Calculations with PBE0@PBE in GPAW are used to find the biaxial strain in the (0001) plane at which SiO2 (P3_221) has a band gap of 8.396 eV, to within 0.010 eV. The calculations used crystal structures that had been relaxed beforehand with PBE. The choice is limited to -2, -1, 0, +1 and +2 %, because runs were possible only at these settings.

The first run, at 0 %, gives 8.293 eV.

Too low so far, and with only one run the direction is not known. A second run at -2 % gives 8.399 eV.

This meets the target within the tolerance, which ended the search.